This section searches for the strain along [111] under uniaxial stress that brings the minimum direct gap of Li3Sb (Fm-3m) to 2.376 eV, to within 0.009 eV, using PBEsol calculations in GPAW. The choice is limited to -1, -0.5, 0, +0.5 and +1 %, since these are the only settings at which runs can be made.

The search starts at 0 %, with a result of 2.393 eV. This is too high. With only one run, the direction is not yet known, so a second run is made at +1 %. It gives 2.300 eV. The target falls between the values at 0 % and +1 %. A run at +0.5 %, between the two, gives 2.349 eV. The target of 2.376 eV falls between the results for 0 % and +0.5 %, which are adjacent settings, and neither result is close enough. Of the two, 0 % comes nearest with 2.393 eV. Interpolating linearly, the target would be met at roughly +0.19 %.